Using PBEsol in Quantum ESPRESSO, I calculate the shear modulus of 11 crystals that contain barium one by one until one comes to 95 GPa, within 3 GPa. For each candidate, the volume per atom is known from earlier work, and I collect the values in the following table.

```
candidate,structure,volume per atom (Å³)
Ba2SrAl3Ge3H3,R3,20.1
BaLi,CsCl type,40.6
BaSr2Hg3,P-3m1,31.5
BaSrH4,P4/mmm,18.2
Ba2SbCl,R-3m,38.2
Ba2HfTiO6,P4mm,13.6
Ba2TeSe,P4/mmm,38.8
BaSrSn,half-Heusler,44.6
BaCaSn2O6,Fm-3m,13.6
Ba2TiSnO6,P4mm,13.5
Ba2ZrTiO6,Fm-3m,13.5
```

Among crystals that contain barium, earlier results show that a larger volume per atom mostly comes with a lower shear modulus. So I use the volume per atom to decide which candidate to try.

I begin the search with BaSrH4 and obtain 21 GPa. Too low. The next candidate should have a smaller volume per atom, so I pick Ba2TiSnO6 (13.5 Å³), which gives 94 GPa. That fits 95 GPa within the tolerance, and the search ends after two runs.